The search covers 8 crystals that contain arsenic, and ends when a candidate with a band gap of 1.076 eV, within 0.040 eV, is found. Each LAK calculation is done in VASP.

Earlier calculations give the following formation energy for the candidates:

| candidate | formation energy (eV/atom) |
|---|---|
| GaAs (NiAs type) | 0.11 |
| InBSbAs (R3m) | 0.10 |
| AlGaInAs3 (P3m1) | -0.48 |
| K2Ca2BiAs (P4mm) | -0.82 |
| In2AsP (Cm) | -0.45 |
| Al3AsPN (Imm2) | -0.66 |
| AlNi5As (P4/mmm) | -0.30 |
| Ga4SbAs2P (P-42m) | -0.41 |

Among crystals that contain arsenic, a higher formation energy has mostly gone with a smaller band gap in earlier results. The search uses this to pick the next candidate.

1. The search starts with GaAs, which gives 0.000 eV.
2. Since this lies below the target, the next candidate is AlGaInAs3, with a lower formation energy of -0.48 eV/atom. It gives 0.792 eV.
3. A linear estimate from the last two results points to a formation energy of roughly -0.69 eV/atom. The closest remaining candidate is Al3AsPN, at -0.66 eV/atom, which gives 1.064 eV.

The search is complete after three runs, as this is the crystal sought.